At which shear strain between [100] and [010] does the band gap of Zr3HfO8 (Pmm2) come to 3.832 eV, to within 0.010 eV? Calculations with PBE in VASP are used to find out. Calculations are available only at the following settings: 0, +2.25, +4.5 and +6.75 %.

Run 1 at +2.25 % gives 4.091 eV. The value lies above the target. To fix the direction, a further run at +4.5 % is made. It gives 3.988 eV. A straight line through the last two runs reaches the target at about +7.9 %. The nearest available setting is +6.75 %, which gives 3.837 eV. This is within the tolerance, and the search ends.